The question addressed here is which of 12 crystals that contain aluminium reaches an effective hole mass of 1.20 mₑ, with a tolerance of 0.04 mₑ. It is answered by calculating the effective hole mass with revPBE in GPAW, candidate by candidate. The structural parameters on which these values rest were obtained in an earlier relaxation with PBEsol.

Earlier calculations provide the band gap for every candidate, as given in the following table.

```
candidate   structure  band gap (eV)
Al3Ga2AsP4         Cm            1.6
AlGaInP3         P3m1            1.3
Al2GaIn3N6         Cm            0.8
AlGa4InN6        P3m1            1.1
AlGaSbP        P222_1            0.5
Al6Sb2AsP3         Pm            0.8
AlGaSbP          Pmm2            0.4
LaAlO3           P3m1            2.5
Sc2AlGaS6          Cm            1.3
Al2InN3            Cc            2.1
YAlGaN3            P1            2.5
Al3As2P          Imm2            1.5
```

Earlier results for crystals that contain aluminium show that those with a larger band gap mostly have a larger effective hole mass. This trend guides the choice of the next candidate.

The search begins with AlGaInP3, for which the calculated effective hole mass is 0.27 mₑ. This lies below the target. With its larger band gap of 2.5 eV, LaAlO3 is calculated next and gives 1.19 mₑ. This lies within the tolerance around the target of 1.20 mₑ, so this crystal is the one sought. The search required two runs.